The task: find the biaxial strain in the (0001) plane that gives Ga4TeSeS2 (P3m1) a density of 4.60 g/cm³, within 0.01 g/cm³. We use PBE+D3(BJ) in VASP. Only the settings -1.6, -0.8, 0, +0.8 and +1.6 % are available for a run, and the search stays within them.

Starting at 0 %, we find 4.71 g/cm³. At this point the value is too high. The next run uses +0.8 %, because stretching a crystal usually lowers its density, and it gives 4.65 g/cm³. From a straight line through the last two points, the target lies at about +1.47 %. The nearest setting, +1.6 %, gives 4.60 g/cm³. The search ends here, since the result matches 4.60 g/cm³ within the tolerance.